Let us find, among 11 crystals that contain zirconium, one whose density of states near the Fermi level is 0.372 states/eV per atom within 0.010 states/eV per atom. We calculate the candidates one by one with r2SCAN+D3(BJ) in VASP. Here is the volume per atom of each candidate, taken from earlier calculations.

| candidate | structure | volume per atom (Å³) |
|---|---|---|
| ZrTaSe4 | P-3m1 | 23.65 |
| ZrTaSe2S2 | Pm | 22.17 |
| ZrMoS4 | Cm | 19.72 |
| ZrSe2 | fluorite | 23.43 |
| ZrTeSe2 | Pm | 25.87 |
| ZrSnSe4 | P2/m | 26.07 |
| ZrHf2Te2Se4 | P3m1 | 26.90 |
| ZrHfTeSe3 | P3m1 | 26.64 |
| ZrHfSnTe6 | P3m1 | 31.55 |
| ZrHfTe2Se2 | P-3m1 | 27.91 |
| ZrHfTe2Se2 | P2/m | 28.33 |

To choose the next candidate, we use a trend from earlier results for crystals that contain zirconium: where the volume per atom is larger, the density of states near the Fermi level is mostly lower.

The first candidate is ZrSnSe4. Its density of states near the Fermi level comes out as 0.165 states/eV per atom. This is too low, so a crystal with a smaller volume per atom is chosen next: ZrTaSe2S2, with a volume per atom of 22.17 Å³. It gives 0.362 states/eV per atom. This crystal fits the target, and the search is done.